Search among films that contain carbon for a target minimum direct gap

This section looks for a minimum direct gap of 0.545 eV among 9 films that contain carbon, with a tolerance of 0.100 eV. Calculations use PBE in VASP 6.6.1 and are done one by one.

Earlier calculations provide the mean nearest-neighbour distance for all candidates. They are listed here.

\begin{tabular}{lrrr}
\hline
candidate & crystal structure & film & mean nearest-neighbour distance (Å) \\
\hline
Li2CO3(001) & C2/c & 8.7 Å & 1.495 \\
LiBC(11-20) & P6\_3/mmc & 8.2 Å & 1.751 \\
CaBe2CS(11-20) & P3m1 & 5.1 Å & 1.943 \\
PbCO3(010) & Pnma & 7.9 Å & 1.530 \\
HfSiC2(11-20) & P6\_3mc & 8.3 Å & 1.927 \\
CaCN2(11-20) & R-3m & 3.7 Å & 1.502 \\
TiSiC2(10-10) & P6\_3mc & 8.3 Å & 1.874 \\
Al2CO(100) & Ima2 & 7.9 Å & 1.884 \\
HfC(110) & zinc blende & 10.7 Å & 2.132 \\
\hline
\end{tabular}

Among films that contain carbon, earlier results link a larger mean nearest-neighbour distance to a smaller minimum direct gap in most cases. We use this to choose.

CaCN2(11-20) is calculated first. The minimum direct gap is 3.458 eV. The value is above the target, so we pick a larger mean nearest-neighbour distance. Al2CO(100) has 1.884 Å and gives 0.388 eV. Drawing a straight line through the last two results gives a mean nearest-neighbour distance near 1.864 Å. Next is TiSiC2(10-10), with 1.874 Å. It gives 0.565 eV. That is within the tolerance, so this crystal is the one sought. The search took three runs.